The question here is which of 13 films with (010) faces has an ionisation energy of 5.89 eV, within 0.10 eV. I calculated the ionisation energy for one candidate at a time with PBEsol in the unnamed code.

Earlier calculations give the band gap for every candidate, as shown below.

```
candidate         crystal structure    film  band gap (eV)
ZrTiPb2O6(010)                 Amm2   8.0 Å            2.7
Hg3SeS2(010)                     Cm   6.3 Å            0.8
MgZn3O4(010)                     Cm   6.5 Å            1.8
Sr2ZnBiP(010)                P2_1/m   8.9 Å            0.7
Sc3AlN4(010)                   C2/m   6.2 Å            1.0
Zn2CdHg2Te5(010)               Imm2   6.7 Å            1.0
TiO2(010)                      Pnma   3.7 Å            3.7
InBiS2(010)                  P2_1/m  11.1 Å            0.3
Lu2Se3(010)                    Immm   8.3 Å            1.4
Mg2Zn4Te3S3(010)                 Cm  12.4 Å            1.8
HfTiO4(010)                      Pc  14.8 Å            3.0
CaZrS3(010)                    Pnma   3.7 Å            2.1
Si7C(010)                        Cm   3.6 Å            0.7
```

The choice was guided by earlier results for films with (010) faces, in which a larger band gap mostly came with a higher ionisation energy. A first calculation for TiO2(010) gave 7.86 eV. This is too high, so I turned to a crystal with a smaller band gap: CaZrS3(010), whose band gap is 2.1 eV. It gave 6.20 eV. The value was too high. MgZn3O4(010) has a smaller band gap (1.8 eV) and gave 5.90 eV. With this result inside the tolerance, this crystal is the one sought, found after three runs.